We search 9 films that contain selenium for an ionisation energy of 6.09 eV, within 0.05 eV, calculating one candidate after another with LDA in the unnamed plane-wave code. Earlier calculations give the band gap of each candidate. The table below lists them.

\begin{tabular}{lrrr}
\hline
candidate & crystal structure & film & band gap (eV) \\
\hline
Y4Te4SeS(100) & Imm2 & 8.9 Å & 0.47 \\
Bi2SeO2(100) & I4/mmm & 3.9 Å & 1.48 \\
In4Se3(110) & Pnnm & 9.3 Å & 0.16 \\
ZnCdTeSe(11-20) & R3m & 6.3 Å & 1.52 \\
Zn5Be15Se2S18(11-20) & – & 9 Å, Se at the surface & 2.32 \\
ZnHg2Te2Se(010) & – & 13 Å, Se at the surface & 0.37 \\
Cd2HgSeS2(010) & Cm & 6.2 Å & 1.26 \\
Te5Se(100) & C2 & 5.9 Å & 0.31 \\
ZnCd2Te2Se(010) & Imm2 & 4.3 Å & 1.44 \\
\hline
\end{tabular}

Among films that contain selenium, a larger band gap has mostly gone with a higher ionisation energy in earlier results. That guides which candidate we try.

We start with ZnCd2Te2Se(010): 5.34 eV.

Since that is too low, we choose Zn5Be15Se2S18(11-20), with a larger band gap of 2.32 eV, and obtain 6.31 eV.

Too high, which points to a smaller band gap. ZnCdTeSe(11-20), at 1.52 eV, gives 5.56 eV.

So here is where the search ends. Going by the results so far and the rule we searched with, the crystal we want should have a band gap between 1.52 eV and 2.32 eV. None of the untried candidates falls in that window. The closest we got was Zn5Be15Se2S18(11-20), at 6.31 eV.